Selecting one of the crystals that contain germanium by its longitudinal speed of sound

The question is which of 16 crystals that contain germanium has a longitudinal speed of sound of 6.49 km/s, within 0.10 km/s. I calculate the longitudinal speed of sound with r2SCAN in the unnamed plane-wave code, one candidate at a time. Known values of the mean atomic mass for all candidates:

| candidate | structure | mean atomic mass (u) |
|---|---|---|
| GeSn2C | P-4m2 | 80.5 |
| Si6Ge5Sn | P31m | 54.2 |
| SiGeO4 | Cmmm | 27.5 |
| MgZnGe2O6 | R3 | 33.1 |
| Zn2SiGeAs4 | I-4 | 66.4 |
| ZnGeAs2 | I-42d | 72.0 |
| Si6GeSn5 | P31m | 69.6 |
| Ti4NiPt3Ge4 | P-43m | 93.8 |
| Ge4TeSe3 | R3m | 81.9 |
| Si4GeSn | P3m1 | 50.6 |
| Ru2Ge3 | I4/mmm | 84.0 |
| ZrNiGe | half-Heusler | 74.2 |
| ZrTaGe2 | R-3m | 104.4 |
| Mo3Ge | Pm-3n | 90.1 |
| MnCoIrGe | F-43m | 94.7 |
| YAgGe | P-62m | 89.8 |

Earlier results for crystals that contain germanium show that those with a higher mean atomic mass mostly have a lower longitudinal speed of sound. This relation guides the choice among the candidates. I began with YAgGe. Its longitudinal speed of sound comes out as 4.80 km/s. Since the result is below the target, I picked a crystal with a lower mean atomic mass: Zn2SiGeAs4, at 66.4 u. It gives 5.18 km/s. Below the target, so next comes Si4GeSn, whose mean atomic mass is lower at 50.6 u. It gives 6.43 km/s. That settles it: Si4GeSn gives 6.43 km/s, which meets the target. Total: three runs.